The target is a lattice parameter c of 10.3705 Å (within 0.0600 Å) for Ga4In2As5P (Pm). Calculations with PBE in VASP locate the required share of As replaced by Sb. Runs are available at 0, 20, 60, 80 and 100 % and at no intermediate values.

The first run, at 100 %, gives 10.7847 Å. An initial calculation at the limit of the range gave a value above the target. Only settings in one direction are therefore left, and 80 % follows with 10.6380 Å. From a straight line through the two latest results, the target lies near 44 %. We use 60 %, the closest setting, and obtain 10.5359 Å. Linear estimation from the last two points suggests about 28 %, so 20 % is run next, yielding 10.2563 Å. Between the adjacent settings 20 % and 60 %, the results enclose the target of 10.3705 Å. Neither lies within the tolerance, however. The best available setting is 20 %, giving 10.2563 Å. A linear estimate puts the target at roughly 36 %.